Finding the share of Sn replaced by C at which Si2Sn (Cm) has a desired lattice parameter b

Using the unnamed code with PBEsol, we searched for the share of Sn replaced by C that brought the lattice parameter b of Si2Sn (Cm) to 11.1690 Å, within a tolerance of 0.1000 Å. Only the settings 0, 25, 50, 75 and 100 % were available for the calculations.

The first run, at 25 %, gave 11.7094 Å. The result exceeded the target. Since one run could not indicate the direction, a further run followed at 75 %, which gave 10.5130 Å. A linear estimate based on the last two runs gave about 48 %, and the next calculation was made at the nearest setting, 50 %. It gave 11.1519 Å. With this value within the tolerance, the search ended.